## Search over thickness of a film with (100) faces for a set work function in NbP2 (C2/m)

Aim: find the thickness of a film with (100) faces at which NbP2 (C2/m) has a work function of 4.077 eV, within 0.020 eV. The runs use LDA in VASP 6.6.1. The crystal structures had been relaxed beforehand with r2SCAN. For reference, the available settings are 3.9, 7.7, 11.6 and 15.4 Å, and no others.

At 3.9 Å the calculation returns 4.444 eV.

Value too high on the first run, at the limit of the range. With only one side left to try, 7.7 Å is the obvious next step. It returns 4.080 eV.

That is within the tolerance of the target, so the search stops here after two runs.